### Screening crystals of three elements for a target effective electron mass

We look for a crystal among 9 crystals of three elements whose effective electron mass is 0.333 mₑ, to within 0.009 mₑ. Each candidate is calculated in turn, using PBE+D3(BJ) in Quantum ESPRESSO 7.5.

Earlier calculations provide one minimum direct gap per candidate. The table lists these values.

| candidate | structure | minimum direct gap (eV) |
|---|---|---|
| AlB7As8 | P-6m2 | 0.53 |
| LiAsO2 | P4mm | 1.57 |
| LiAsO3 | R3m | 1.18 |
| LiAlSe2 | R-3m | 2.00 |
| In2NCl | Pmn2_1 | 1.17 |
| AlHO2 | Cmc2_1 | 5.45 |
| AlInO3 | R3m | 0.74 |
| KBiO2 | P4mm | 1.14 |
| AlB5P6 | Amm2 | 0.86 |

The choice of candidates follows a trend seen in earlier results for crystals of three elements. In these, a larger minimum direct gap usually comes with a larger effective electron mass. We start with AlInO3. The calculation gives 0.189 mₑ. This is too low. A crystal with a larger minimum direct gap is next: LiAsO2, with 1.57 eV. It gives 0.439 mₑ. From a linear estimate through the last two points, the target lies at a minimum direct gap of about 1.22 eV. LiAsO3, at 1.18 eV, comes closest and returns 0.423 mₑ. Too high, so we move to a smaller minimum direct gap. The candidate is KBiO2, at 1.14 eV. The calculation yields 0.334 mₑ. This is the crystal that was looked for. No further candidates need to be checked.